This record addresses the following question: which of 13 crystals that contain arsenic has a minimum direct gap of 1.40 eV, within 0.07 eV? The minimum direct gap is calculated for one candidate at a time with PBEsol in SIESTA 5.4.2. The geometries used here were obtained from an earlier relaxation with r2SCAN. The candidates and their known mean atomic mass are as follows.

```
candidate     structure  mean atomic mass (u)
Al8As5P3             P2                 42.71
Zn2Sn2SbAsP2         P1                 78.35
KAsF6               R-3                 28.50
Zn2Ge2SbAsP2         P1                 66.83
Al4AsP3              Cm                 34.47
AlIn7AsP7            Pm                 70.15
Cd2As2O7           C2/m                 44.24
BaMg2AsP           P4mm                 58.37
Al2Ga4As3P3          P1                 54.21
B5As2P3            Imm2                 29.68
Zn2Si2SbAsP2         P1                 55.70
In3AsP2            P3m1                 80.22
Al5GaAs3P3         P3m1                 43.53
```

Earlier results for crystals that contain arsenic show that those with a higher mean atomic mass mostly have a smaller minimum direct gap. This guides the choice of the next candidate.

Cd2As2O7 is taken first. Its minimum direct gap comes out as 2.04 eV. The value is above the target. Next comes a crystal with a higher mean atomic mass: Zn2Si2SbAsP2, at 55.70 u. Its result is 0.82 eV. A straight line through the last two results puts the target at a mean atomic mass of about 50.25 u. Of the remaining candidates, Al2Ga4As3P3 comes nearest (54.21 u) and gives 1.45 eV. This value lies within the tolerance, which identifies the crystal sought. The search stops after three runs.